For LiZrCuS3 (Cmcm), the task is to find the biaxial strain in the (001) plane at which the mean nearest-neighbour distance comes to 2.4167 Å, give or take 0.0010 Å. The runs were done with PET-MAD-S 1.6+D3(BJ) in UPET. One thing to be aware of is that the setting cannot be varied freely. Runs are possible at 0, +0.75, +1.5 and +2.25 % and at no other values.

Starting at 0 %, the value is 2.3901 Å.

The current result is too low, and stretching a crystal usually moves its atoms apart. Putting those two together, the next setting to try was +1.5 %. It gave 2.4074 Å.

A linear estimate from the last two runs suggests +2.31 %. I ran the nearest available setting, +2.25 %, and got 2.4170 Å.

That is within the tolerance, so the search stops here.